The target is a lattice parameter a of 8.749 Å for PaBa2YO6 (Fm-3m), with a tolerance of 0.010 Å. The setting varied is the pressure. Each run uses r2SCAN in the unnamed code. Calculations are available only at 0, 2.5, 5 and 10 GPa.

The starting point is 0 GPa. There the value is 8.799 Å. A result that is too high calls for a change of setting. The change is chosen because pressure usually shortens the lattice parameters. 5 GPa is taken next. It yields 8.693 Å.

A linear estimate gives about 2.4 GPa. The run is made at 2.5 GPa, as close as the settings allow. The result is 8.744 Å. The target of 8.749 Å is reached within the tolerance. The search ends after three runs.

The following table repeats the runs from the text. Their order matches the order in which they were made.

```
pressure (GPa)  a (Å)
0               8.799
5               8.693
2.5             8.744
```